### Search for a wanted band gap among crystals that contain scandium

This memo describes a search among 14 crystals that contain scandium for a crystal whose band gap is 2.55 eV, within 0.10 eV. Each candidate is calculated in turn with r2SCAN in the unnamed code.

The following table gives the formation energy of the candidates, based on earlier calculations.

| candidate | structure | formation energy (eV/atom) |
|---|---|---|
| ScTlS2 | P6_3/mmc | −1.623 |
| Sc3GaN4 | C2/m | −1.645 |
| LiY6Sc | P-6m2 | 0.105 |
| YScAlN3 | C2/c | −1.640 |
| La7Sc | P-6m2 | 0.040 |
| ScZrAg5Hg | Amm2 | −0.096 |
| ScIn4SbAs5N | P3m1 | −0.198 |
| ScPO4 | I-4 | −3.017 |
| Sc2AlIn2N5 | R3m | −1.040 |
| ScInTe2 | R-3m | −1.006 |
| Sc2TaN3O | Immm | −1.717 |
| Ba2ScNbO6 | P4/mmm | −3.370 |
| LuScZr2O7 | Imma | −3.628 |
| Sc2Nb2AgAu | Cm | −0.120 |

The selection is guided by a trend seen in earlier results for crystals that contain scandium: a higher formation energy mostly comes with a smaller band gap.

Starting with La7Sc, the calculated band gap is 0.00 eV.

This is too low, so the next candidate has a lower formation energy: Sc2TaN3O, whose formation energy is −1.717 eV/atom. It gives 0.44 eV.

That is too low. A candidate with a lower formation energy is needed, so Ba2ScNbO6 (−3.370 eV/atom) comes next and gives 0.91 eV.

The result is below the target. We therefore move to a crystal with a lower formation energy, namely LuScZr2O7 (−3.628 eV/atom), which gives 2.57 eV.

With this result, the search for a crystal near 2.55 eV is complete.